The aim is to find, among 12 crystals of space group P3m1, one with a minimum direct gap of 2.823 eV to within 0.090 eV. Each candidate was calculated in turn with GLLB-SC in GPAW 26.7.0. Before the calculations, the structures were relaxed using PBEsol.

The table lists the known mean atomic mass of every candidate.

| candidate | mean atomic mass (u) |
|---|---|
| Cd2Pb2SeS3 | 101.80 |
| AlBAs2 | 46.91 |
| CaZn2O3 | 36.47 |
| Zn3Hg3SeS5 | 86.43 |
| ZnCd3Se4 | 89.81 |
| Cd3Te2Se | 111.90 |
| Be5CdSe6 | 52.61 |
| ZnBeS2 | 34.63 |
| CaAlSiH | 24.04 |
| Zn3Cd3SeS5 | 64.39 |
| ScCuS2 | 43.16 |
| Cd3HgSeS3 | 89.12 |

Going by earlier results for crystals of space group P3m1, candidates with a higher mean atomic mass should mostly have a smaller minimum direct gap, so the choice is made on that basis. First up is ZnCd3Se4: its minimum direct gap comes out at 1.542 eV. The result is below the target, so we moved to Zn3Cd3SeS5, whose mean atomic mass is lower at 64.39 u. It gives 2.387 eV. A straight line through the last two results puts the target at a mean atomic mass of about 51.27 u. Of those left, Be5CdSe6 comes nearest (52.61 u), and it gives 2.612 eV. From the last two runs, a linear estimate points to a mean atomic mass of about 41.56 u. ScCuS2, with 43.16 u, is closest among the rest and yields 2.872 eV. This is the crystal sought, so the search ends here.